# Matching a desired minimum direct gap within a set of crystals that contain mercury

To find a crystal among 12 crystals that contain mercury whose minimum direct gap is 1.6 eV, within 0.1 eV, we run mBJ calculations in VASP for one candidate at a time. These calculations start from structures previously relaxed with PBE. We already know the mean atomic mass of every candidate, as the table below shows.

```json
[
  {"candidate": "Mg2Hg3SeS4", "structure": "R3m", "mean atomic mass (u)": 86},
  {"candidate": "HgZnTe2", "structure": "R3m", "mean atomic mass (u)": 130},
  {"candidate": "MgHgSe2", "structure": "R3m", "mean atomic mass (u)": 96},
  {"candidate": "ZnHgS2", "structure": "P3m1", "mean atomic mass (u)": 83},
  {"candidate": "HgZnTe2", "structure": "P3m1", "mean atomic mass (u)": 130},
  {"candidate": "Zn6Hg2SeS7", "structure": "P3m1", "mean atomic mass (u)": 69},
  {"candidate": "LiCuHgI4", "structure": "P222", "mean atomic mass (u)": 111},
  {"candidate": "HgCdSe2", "structure": "P3m1", "mean atomic mass (u)": 118},
  {"candidate": "Zn2HgO3", "structure": "Cm", "mean atomic mass (u)": 63},
  {"candidate": "CdHg4Te4S", "structure": "Imm2", "mean atomic mass (u)": 146},
  {"candidate": "CdHgSeS", "structure": "Pmm2", "mean atomic mass (u)": 106},
  {"candidate": "RbHg2BO3F2", "structure": "R32", "mean atomic mass (u)": 65}
]
```

For crystals that contain mercury, a higher mean atomic mass mostly goes with a smaller minimum direct gap, as earlier results show. We use this to choose among the candidates. We begin with RbHg2BO3F2, which gives 3.7 eV. This is too high, so we turn to a crystal with a higher mean atomic mass: HgZnTe2 (R3m), with 130 u. It gives 0.7 eV. The last two results, taken along a straight line, point to a mean atomic mass of about 110 u. Among those left, LiCuHgI4 with 111 u is nearest, and it gives 1.0 eV. A linear estimate from the last two results suggests a mean atomic mass near 73 u. The closest remaining candidate is Zn6Hg2SeS7, at 69 u, which yields 2.0 eV. A straight line through the last two results puts the target at a mean atomic mass of about 86 u. Of the remaining candidates, Mg2Hg3SeS4 comes nearest with 86 u, and it gives 1.3 eV. From a linear estimate based on the last two candidates, a mean atomic mass of about 79 u should meet the target. The nearest remaining crystal is ZnHgS2, with 83 u, and its result is 1.6 eV. The result agrees with 1.6 eV within the tolerance, so this is the crystal that was sought.